Calculations with PBE+D3(BJ) in VASP 6.6.1 are used to find, among 9 point defects in crystals that contain titanium, one with a change in volume per atom of 0.40 % within 0.09 %. Each calculation treats a single candidate. For each candidate, the table below gives the distance to the site's neighbours obtained in previous calculations.

```
candidate  crystal structure                                                                defect  mean distance to neighbours (Å)
TiMoSe2S2              P-6m2                                             N-doped, cell of 24 atoms                            1.961
TiVS4                  P-3m1  Al-doped, −2.4% biaxial strain in the (0001) plane, cell of 24 atoms                            2.346
HfTiSe2S2              P-3m1                                                                25% Br                            2.666
TiSnTeS3                P3m1                     16.7% P, −0.5% biaxial strain in the (0001) plane                            2.655
TiPb2S6                P-3m1                                                               4.17% N                            2.279
TiPI                    P3m1                                            Si-doped, cell of 27 atoms                            2.522
ZrHfTiSe6               P3m1                                                              4.17% Br                            2.757
ZrTiSe2S2              P-3m1                                                               12.5% P                            2.433
TiS2               CdI2 type  Sb-doped, +1.5% biaxial strain in the (0001) plane, cell of 27 atoms                            2.839
```

Among point defects in crystals that contain titanium, a larger distance to the site's neighbours has mostly gone with a larger change in volume per atom in earlier results, and the choice is made accordingly.

1. Starting with ZrTiSe2S2 with 12.5% P, one obtains -1.49 %.
2. Being below the target, the result points to a crystal with a larger distance to the site's neighbours. For ZrHfTiSe6 with 4.17% Br, with 2.757 Å, the calculation gives 0.37 %.

This is the crystal that was looked for, and the search stops here.